The aim here is to find, among 8 crystals of two elements, one with a refractive index of 2.03 to within 0.03. Each candidate gets its own r2SCAN calculation in the unnamed plane-wave code, one after the other. From previous calculations we know the minimum direct gap for every candidate. Here they are:

| candidate | minimum direct gap (eV) |
|---|---|
| ZnSe (wurtzite) | 1.9 |
| TiO2 (I4_1/amd) | 2.9 |
| Ge3N4 (I-43d) | 2.4 |
| BaSe (rock salt) | 2.6 |
| TiO2 (P6_222) | 4.0 |
| PbF3 (Fm-3m) | 3.0 |
| CdF2 (P4_2/mnm) | 3.6 |
| Sc2O3 (C2/m) | 4.5 |

Previous calculations on crystals of two elements show a pattern: where the minimum direct gap is larger, the refractive index is mostly lower. This steers our choice.

Our first calculation, for ZnSe, gives 2.51. The value is too high, so we went for CdF2, which has a larger minimum direct gap of 3.6 eV. It gives 1.56. A linear estimate from the last two results points to a minimum direct gap near 2.8 eV. The nearest remaining candidate is TiO2 (I4_1/amd) (2.9 eV), which gives 2.45. A straight line through the last two results puts the target at a minimum direct gap of about 3.2 eV. Of the candidates left, PbF3 comes closest, with 3.0 eV, and it gives 1.64. Here is where things stand: no remaining candidate has a minimum direct gap between 2.9 eV and 3.0 eV, which is the window the results and the search rule point to. The nearest value we found was 1.64, for PbF3. That closes the search.